The Fermi velocity of crystals of two elements and the search for a target value

The task is to find, among 12 crystals of two elements, a crystal with a Fermi velocity of 8.148 ×10⁵ m/s within 0.400 ×10⁵ m/s. We calculate one candidate after another with PBEsol, using Quantum ESPRESSO 7.5.

Earlier calculations give the volume per atom of each candidate, as listed below.

| candidate | volume per atom (Å³) |
|---|---|
| PtRu3 (P-6m2) | 13.7 |
| NaPb (R-3m) | 28.4 |
| Ni3Pt (Pmmm) | 11.7 |
| Cu3Ir (Pmm2) | 12.2 |
| Ni3Pd (Cu3Au type) | 11.5 |
| TiMo (P4/mmm) | 15.7 |
| GaTe (rock salt) | 24.3 |
| AuIr (CsCl type) | 15.5 |
| Si3C (Fmm2) | 15.2 |
| NbS (NiAs type) | 15.1 |
| AlSb (Cmcm) | 22.9 |
| MgAl2 (CdI2 type) | 18.1 |

To choose the next candidate, I rely on earlier results for crystals of two elements: those with a larger volume per atom mostly have a higher Fermi velocity. For the first candidate, AuIr, we obtain 3.736 ×10⁵ m/s. Because the result is too low, we move to a larger volume per atom and choose AlSb (22.9 Å³). Its result is 8.403 ×10⁵ m/s. At 8.403 ×10⁵ m/s, AlSb matches the target of 8.148 ×10⁵ m/s within the tolerance. In all, we make two runs.